# Search over biaxial strain in the (0001) plane for the wanted minimum direct gap of Sc4Al3N7 (R-3m)

We want the biaxial strain in the (0001) plane at which the minimum direct gap of Sc4Al3N7 (R-3m) comes to 1.568 eV, give or take 0.020 eV, and we are finding it with PBEsol in VASP. The available settings are -4.5, -3, -1.5 and 0 %, and nothing in between can be run.

We started at -4.5 % and got 1.101 eV. A value that is too low from the very end of the range narrows things down to one side. Our next run therefore used -1.5 %, and it returned 1.437 eV. The linear estimate from the two most recent runs is about -0.3 %, so we went to the nearest available setting, 0 %. That gives 1.577 eV. This is close enough to the target of 1.568 eV, and we stop after three runs.

The runs above are summed up in the table that follows, in the order we ran them.

| strain (%) | minimum direct gap (eV) |
|---|---|
| -4.5 | 1.101 |
| -1.5 | 1.437 |
| 0 | 1.577 |